To determine the biaxial strain in the (0001) plane at which Sc3In2N5 (R-3m) attains a minimum direct gap of 1.673 eV, within 0.020 eV, a series of PBEsol calculations was carried out in VASP 6.6.1. Calculations are available only at -2.4, -1.2, 0, +1.2 and +2.4 %, so the search is confined to these settings.

The value obtained at 0 %, the starting point, is 1.780 eV. To learn how the value responds, a second run at +2.4 % follows the first, too high, result. It gives 1.969 eV. Drawing a straight line through the last two points suggests a setting of about −1.4 %. The calculation at −1.2 %, the nearest possible value, gives 1.673 eV. After three runs, the setting −1.2 % gives 1.673 eV, which satisfies the target.